Among 10 crystals that contain zirconium, the aim is to find a crystal with a maximum zone-centre phonon frequency without LO shift of 338 cm⁻¹, within 4 cm⁻¹. The calculations use PBE+D3(BJ) in GPAW and treat one candidate at a time. The table below collects the mean nearest-neighbour distance of the candidates, as found in earlier calculations.

| candidate | structure | mean nearest-neighbour distance (Å) |
|---|---|---|
| ZrHfSeS3 | P3m1 | 2.569 |
| Zr2SeS3 | P3m1 | 2.574 |
| ZrWS4 | P-6m2 | 2.484 |
| ZrGeTe | P4/nmm | 2.839 |
| ZrHfSe2S2 | Pm | 2.582 |
| ZrPtSe4 | P-3m1 | 2.600 |
| ZrSnS4 | P-3m1 | 2.566 |
| ZrPI | P3m1 | 2.692 |
| ZrSnS4 | P2/m | 2.554 |
| Zr2Hf3S10 | P-3m1 | 2.547 |

Since earlier results for crystals that contain zirconium show that those with a larger mean nearest-neighbour distance mostly have a lower maximum zone-centre phonon frequency without LO shift, the mean nearest-neighbour distance of each candidate offered a guide to where its maximum zone-centre phonon frequency without LO shift would lie.

The first result is that of Zr2Hf3S10: 350 cm⁻¹. The result is too high. Turning to a larger mean nearest-neighbour distance, the next candidate is Zr2SeS3 (2.574 Å), which gives 337 cm⁻¹. With this, the search has found the crystal it was looking for after two runs.